Share of N replaced by As required for a target lattice parameter a in BN (zinc blende)

For BN (zinc blende), runs with PBEsol in VASP were used to locate the share of N replaced by As that gives a lattice parameter a of 3.913 Å ± 0.060 Å. Results exist for the settings 0, 25, 50, 75 and 100 % only. Intermediate settings were not computed.

Starting at 50 %, the value obtained is 4.229 Å. As the result exceeds the target and its dependence is not yet known, a further run is made at 100 %. It gives 4.778 Å. A linear estimate from the last two results places the target near 21 %. The closest setting, 25 %, gives 3.946 Å. With this result the target of 3.913 Å is met within the tolerance, and the search ends.